The biaxial strain in the (0001) plane at which the density of HfTi4Se7S3 (P3m1) reaches 5.51 g/cm³, within 0.02 g/cm³, was sought by calculations at the PBE+D3(BJ) level with GPAW 26.7.0. The accessible settings are restricted to -2.4, -1.2, 0, +1.2 and +2.4 %, and no runs are possible at any other value.

The first run, at −2.4 %, gave 5.72 g/cm³.

A value that is too high has been obtained up to this point. Since stretching a crystal usually lowers its density, the setting 0 % is selected next, and the result is 5.52 g/cm³.

This lies within the tolerance, and the search is ended.